A search among crystals that contain silver for a given density

The task is to find, among 13 crystals that contain silver, a crystal with a density of 11.5 g/cm³, within 0.2 g/cm³. Candidates are calculated one at a time with MACE-MPA-0 in MACE 0.3.16.

Known values of mean atomic mass for all candidates are given below.

```
candidate,structure,mean atomic mass (u)
NaAgGeO3,Pmm2,42
Ga2CuAgO4,P-6m2,47
AgPd2Sn,Pmm2,110
LaAgTeS,P2_1/c,102
InCuAgPd,F-43m,98
ScZrAgHg5,Amm2,156
AlCoAgPt,F-43m,97
MnAgPtSn,F-43m,119
Cd3Ni2AgPtSn3,Pm,111
CoNiAg,P3m1,75
Li2AgSb,Heusler,61
CsAgF3,I4/mcm,60
ScAgO3,cubic perovskite,40
```

The choice of candidates follows a trend seen in earlier results for crystals that contain silver, where a higher mean atomic mass mostly goes with a higher density. First, AgPd2Sn is calculated. Its density is 10.5 g/cm³. This is below the target, so the next candidate has a higher mean atomic mass: MnAgPtSn, with a mean atomic mass of 119 u. It gives 11.4 g/cm³. At 11.4 g/cm³, the result for MnAgPtSn meets the target. In total, two runs were made.